Pressure as a means of fixing the lattice parameter c of TeBr2 (rutile)

The question is at which pressure the lattice parameter c of TeBr2 (rutile) comes to 3.79 Å to within 0.01 Å. It is answered by calculations with r2SCAN+D3(BJ) in GPAW. The protocol allows calculations at 0, 1, 2 and 4 GPa and at no intermediate or further settings.

At 4 GPa the first result is 3.63 Å. The current result is too low. It is known that pressure usually shortens the lattice parameters, so the search moves to 2 GPa, where the value is 3.73 Å.

Estimate (straight line through the last two runs): about 0.8 GPa. Next run at 1 GPa, nearest available. Result: 3.79 Å. This is within the tolerance, and the search ends.